## The biaxial strain in the (001) plane at which Al8Cu2PtRu (C222) reaches a target density

Calculations with r2SCAN in GPAW were used to find the biaxial strain in the (001) plane at which Al8Cu2PtRu (C222) has a density of 5.86 g/cm³, within 0.01 g/cm³. Runs can be performed at -2.25, -1.5, -0.75 and 0 %, and at no other setting.

A first calculation at 0 % yielded 5.82 g/cm³. So far the result is too low. It is known that stretching a crystal usually lowers its density. The search therefore moves to −0.75 %. There the value is 5.87 g/cm³.

This lies within the tolerance of the target value. No further runs are needed. From interpolation between the runs, exactly 5.86 g/cm³ corresponds to about −0.600 %.